Calculations with vdW-DF2 in SIESTA serve to establish the biaxial strain in the (100) plane at which K6Si2O7 (P2_1/c) attains a minimum direct gap of 3.44 eV, within 0.01 eV. Geometries were taken from a prior relaxation with r2SCAN. The available runs are restricted to the settings 0, +1.5, +3 and +4.5 %.

Starting at 0 %, the calculation returns 3.53 eV. Because the initial run was made at the extreme setting and its value was too high, the search could continue in one direction only. At +1.5 % the value is 3.44 eV. This meets the target within the tolerance, and the search is concluded.